The question is at which biaxial strain in the (0001) plane the volume per atom of Ge2C3 (R3m) reaches 11.27 Å³, within 0.03 Å³. Calculations with rev-vdW-DF2 in VASP provide the answer. Calculations are available only at -2.25, -1.5, -0.75 and 0 %, so the search is confined to these settings.

At -1.5 %, the initial run yields 10.91 Å³. It is known that stretching a crystal usually gives it more volume. As the result so far was too low, the search continued with -0.75 %, yielding 11.09 Å³. Drawing a straight line through the last two points suggests a setting of about 0.00 %. The calculation at 0 %, the nearest possible value, gives 11.25 Å³. This lies within the tolerance, and the search ended there.